Task: find the share of Ti replaced by V at which the shear modulus of TiN (rock salt) reaches 57.70 GPa within 5.00 GPa, using SevenNet-l3i5 calculations in SevenNet 0.13.0. Runs can be made at 0, 25, 50, 75 and 100 % only.

A first run at 100 % yields 40.35 GPa.
Since the first run, at an end setting, already gave a value that is too low, only one side is left. Next: 75 %, giving 55.90 GPa.
The target of 57.70 GPa is met within the tolerance, and the search stops here.